Target: a volume per atom of 27.172 Å³ for Y2GaInSe6 (P-6m2), within 0.100 Å³. The setting to vary is the pressure. All runs use PET-OMat-S in UPET. Settings are fixed in advance. They are 0, 2, 4 and 6 GPa, and runs are possible at these only.

The search starts at 0 GPa. The result is 28.211 Å³.

The value so far is too high. It is known that pressure lowers the volume per atom. The next setting is therefore 2 GPa. It gives 27.227 Å³. The result meets the target of 27.172 Å³ within the tolerance. The search stops after two runs.